Among 13 crystals that contain barium, one with a formation energy of -1.718 eV/atom, within 0.100 eV/atom, is sought. Candidates are calculated one at a time with r2SCAN in the unnamed code. The volume per atom of the candidates, taken from earlier calculations, is listed below.

| candidate | volume per atom (Å³) |
|---|---|
| Ba2NaRuO6 (Fm-3m) | 14.03 |
| BaAs (P-6m2) | 36.57 |
| Ba2TlRuO6 (Fm-3m) | 14.49 |
| Ba2ZrNbO6 (P4/mmm) | 14.33 |
| Ba2CdAs2 (Cmc2_1) | 32.88 |
| BaCaAlRuO6 (F-43m) | 11.63 |
| BaPdS3 (P6_3/mmc) | 23.29 |
| Ba2ScTaO6 (P4/mmm) | 14.01 |
| BaCa3Nb2Al2O12 (I4mm) | 11.88 |
| BaSrPCl (P4/mmm) | 31.71 |
| BaAu5 (P6/mmm) | 22.25 |
| BaPdSiGe2 (I4mm) | 21.08 |
| BaH2 (Pnma) | 18.50 |

Among crystals that contain barium, a larger volume per atom mostly goes with a higher formation energy, according to earlier results. The search uses this. The first result, for BaAu5, is -0.486 eV/atom. This is more than the target, which points toward a smaller volume per atom. BaCa3Nb2Al2O12, with 11.88 Å³, gives -3.184 eV/atom. Through the last two results, a straight line meets the target near a volume per atom of 17.51 Å³. BaH2, with 18.50 Å³, is closest of those left and gives -0.637 eV/atom. The last two results, joined by a straight line, suggest a volume per atom of about 15.69 Å³. Among the rest, Ba2TlRuO6 (14.49 Å³) is nearest. It gives -1.912 eV/atom. No untried candidate has a volume per atom between 14.49 Å³ and 18.50 Å³, the range indicated by the results and the search rule. The search therefore ends without a hit. Of the crystals tried, Ba2TlRuO6 came closest, at -1.912 eV/atom.